## On the biaxial strain in the (001) plane required for a prescribed in-plane stress of Co3S4 (Fd-3m)

The question addressed here is at which biaxial strain in the (001) plane the in-plane stress of Co3S4 (Fd-3m) reaches −4.65 GPa, within 0.40 GPa. It is answered by PBEsol calculations in SIESTA 5.4.2. Calculations can be carried out only at -2, -1, +1 and +2 %.

Starting at +2 %, the calculation returns 3.93 GPa. The current value is too high. It is known that more stretching needs more tensile stress. The search therefore moves to −1 %, which yields −2.25 GPa. From a linear estimate based on the last two runs, the target lies at about −2.2 %. The next run is therefore made at −2 %, the nearest available setting, and gives −4.89 GPa. The target, −4.65 GPa, is thus reached within the tolerance after three runs.